Here, 10 crystals of three elements are candidates, and the task is to find one whose band gap is 1.507 eV, within 0.200 eV. Band gap is calculated for each in turn with DD-PBE0 in VASP 6.6.1. The crystal structures had been relaxed with r2SCAN before these calculations. The table lists the mean atomic mass of each candidate, which is already known.

```
candidate,mean atomic mass (u)
Ga2TeS2 (I4_1md),66.23
Ga2SbP (P-4m2),73.05
Ta3NbO10 (Cm),56.84
Zn2HgS3 (R3m),71.25
Ga2TeSe2 (I4_1md),85.00
SrHfO3 (P6_3/mmc),62.82
Al2GaAs3 (I-4m2),58.08
Al2TeSe4 (I4/m),71.06
HfGeO4 (Cmmm),52.52
CaWO4 (I4_1/a),47.99
```

In earlier results for crystals of three elements, crystals with a higher mean atomic mass mostly show a smaller band gap, and the candidates are chosen accordingly.

The first candidate is HfGeO4, with a band gap of 3.762 eV. Since the result is too high, Ga2TeS2 is chosen for its higher mean atomic mass (66.23 u). It gives 3.106 eV. Zn2HgS3 follows, as its mean atomic mass of 71.25 u is higher and the last result was too high. The result is 1.580 eV. Here the result falls within the tolerance, identifying this crystal as the one looked for.